### Matching a required maximum zone-centre phonon frequency without LO shift within a set of crystals that contain aluminium

Which of 9 crystals that contain aluminium has a maximum zone-centre phonon frequency without LO shift of 270.6 cm⁻¹, within 20.0 cm⁻¹? The maximum zone-centre phonon frequency without LO shift is calculated with PET-OMAD-S in UPET 0.3.1, one candidate at a time.

The table gives the mean atomic mass of every candidate, already known before the search.

```
candidate    structure  mean atomic mass (u)
AlGa7Sb2As6         R3                  75.5
Al3InAs4         P-4m2                  61.9
TiAlWC           P-6m2                  67.7
Al5GaN6         P4/mmm                  24.1
Al2In2SbAs3       Amm2                  78.8
Al2CuAg          P-6m2                  56.3
AlIn2SbAs2        Imm2                  88.0
TaAl2Pt         I4/mmm                 107.5
AlGaBi2           P3m1                 128.7
```

Past results for crystals that contain aluminium: where the mean atomic mass is higher, the maximum zone-centre phonon frequency without LO shift is mostly lower. Choosing candidates on that basis.

The first crystal calculated is Al2In2SbAs3, giving 332.0 cm⁻¹. Result above target. Next candidate TaAl2Pt, whose mean atomic mass of 107.5 u is higher. It gives 309.6 cm⁻¹. That is above the target. Moved to a higher mean atomic mass with AlGaBi2, at 128.7 u. Result: 271.6 cm⁻¹. This crystal meets the target of 270.6 cm⁻¹. Search ended after three runs.